The task is to find the pressure at which the density of In4GeC2 (R3m) reaches 6.9 g/cm³, within 0.1 g/cm³. We answer it with r2SCAN+rVV10 calculations in VASP. Calculations are available only at 0, 2, 4 and 8 GPa, so the answer has to be chosen from among these settings.

Starting at 0 GPa, the result is 6.4 g/cm³. As the value we have is too low, we use the fact that pressure raises the density to decide where to go next. This points to 2 GPa, for which the calculation gives 6.7 g/cm³. Drawing a straight line through the last two results, we expect the target near 3.3 GPa. We therefore run at 4 GPa, the closest available setting, and obtain 6.9 g/cm³. With this result inside the tolerance, the search is finished.